This section looks for the strain along [001] under uniaxial stress at which the band gap of SnO2 (rutile) is 1.595 eV, within 0.007 eV. All runs use r2SCAN in VASP 6.6.1. PBEsol was used beforehand to relax the crystal structures. Calculations can be carried out only at the following settings: -1, -0.5, 0, +0.5 and +1 %.

At 0 %, the first run gives 1.669 eV. Too high so far. With only one run the direction is unknown, so -0.5 % is tried next and gives 1.704 eV. From a linear estimate through the last two runs, the target lies near +1.06 %. The run at +1 %, the closest available, gives 1.599 eV. That result lies within the tolerance, so the search stops here after three runs.